At which biaxial strain in the (010) plane does the volume per atom of MnZnS2 (Cm) reach 19.930 Å³, within 0.040 Å³? Calculations with PBEsol in SIESTA 5.4.2 answer this. The available settings are -2, -1, 0, +1 and +2 %, and no others.

The first run is at 0 %. It gives 19.815 Å³. The value so far is too low. We know that stretching a crystal usually gives it more volume. So the next setting is +2 %. It gives 20.251 Å³. One result at 0 % and one at +2 % lie on either side of the target. So we run at +1 %. The result is 20.019 Å³. Settings 0 % and +1 % are neighbours. The target 19.930 Å³ lies between their results. Neither result is close enough. +1 % comes closest, with 20.019 Å³. On a straight line between the two, the target is reached at about +0.6 %.

The table gives every run from above, in the order of calculation.

| strain (%) | volume per atom (Å³) |
|---|---|
| 0 | 19.815 |
| 2 | 20.251 |
| 1 | 20.019 |